Target: a mean nearest-neighbour distance of 2.3620 Å ± 0.0400 Å. Candidates: 11 crystals that contain magnesium. Method: PBEsol, VASP 6.6.1, one candidate per run. Already available for all candidates is the mean atomic mass, tabulated below.

| candidate | structure | mean atomic mass (u) |
|---|---|---|
| Mg5PbSe4S2 | Cm | 59.1 |
| Mg2CdTe2Se | P3m1 | 82.5 |
| MgPbS2 | P-4m2 | 73.9 |
| Mg2Cd4Se3S3 | P3m1 | 69.3 |
| Mg3ZnSiGeO8 | P3m1 | 26.2 |
| Na2Mg2CO | R3m | 20.4 |
| MgMnSb2 | P4/nmm | 80.7 |
| MgTiH3 | Cmcm | 15.0 |
| MgNb2 | P6_3/mmc | 70.0 |
| MgTi2ZnO6 | Cm | 28.1 |
| Mg4AsNCl2 | I-4m2 | 32.1 |

Earlier work on crystals that contain magnesium shows that a higher mean atomic mass is mostly found together with a larger mean nearest-neighbour distance, and this is used to direct the search.

Candidate 1: MgMnSb2. Result: 2.8394 Å. Too high. Moving to a lower mean atomic mass, the search takes Mg5PbSe4S2, whose mean atomic mass is 59.1 u, and obtains 2.5335 Å. This is too high, so a crystal with a lower mean atomic mass is taken next: MgTi2ZnO6, with 28.1 u. It gives 1.8539 Å. Below target. Next: Mg4AsNCl2, higher mean atomic mass (32.1 u). Result: 2.3539 Å. The result matches the target of 2.3620 Å, so this crystal is the one looked for, found after four runs.